The question here is which thickness of a film with (001) faces brings the mean nearest-neighbour distance of CaSe (rock salt) to 2.943 Å, with a tolerance of 0.001 Å. The runs were done with SevenNet-l3i5 in SevenNet. The set of possible settings is limited to 8.9, 11.9, 14.9 and 17.9 Å.

At 8.9 Å, the first result is 2.935 Å. Since the first run already used a setting at the edge of the range and gave too low a value, only one direction is left. The run with 11.9 Å gives 2.944 Å. The result lies within the tolerance, and the search is done after two runs.